H9C14I (Pnma): adjusting pressure to reach a wanted maximum zone-centre phonon frequency without LO shift

To see at which pressure H9C14I (Pnma) attains a maximum zone-centre phonon frequency without LO shift of 3135.0 cm⁻¹, within 3.0 cm⁻¹, we run a sequence of calculations with rVV10 in the unnamed plane-wave code. The calculations are limited to a fixed set of settings, namely 0, 1.5, 3 and 6 GPa, and no values in between are available.

At 0 GPa, the starting point, the result is 3114.7 cm⁻¹. The first run used a setting at one end of the available range, and its value came out too low. Only settings on one side remain, so the next run uses 1.5 GPa. It gives 3133.5 cm⁻¹. With this the target of 3135.0 cm⁻¹ is reached within the tolerance, and the search ends after two runs.